At what biaxial strain in the (110) plane does the mean nearest-neighbour distance of Al4CuRu (P4/mmm) come to 2.506 Å, within 0.001 Å? This is settled by calculations with UPET 0.3.1 using PET-OMAD-S. In practice this question can only be addressed at -1.5, -0.75, 0, +0.75 and +1.5 %, since these are the only settings at which runs are possible.

Starting at 0 %, one obtains 2.511 Å. The result so far was too high, and since stretching a crystal usually moves its atoms apart, the next run used -1.5 %, which gave 2.502 Å. Drawing a straight line through the last two points suggests roughly -0.83 %, so the run is made at the nearest setting, -0.75 %, which yields 2.506 Å. The result is therefore close enough to the target, and the search concluded after three runs.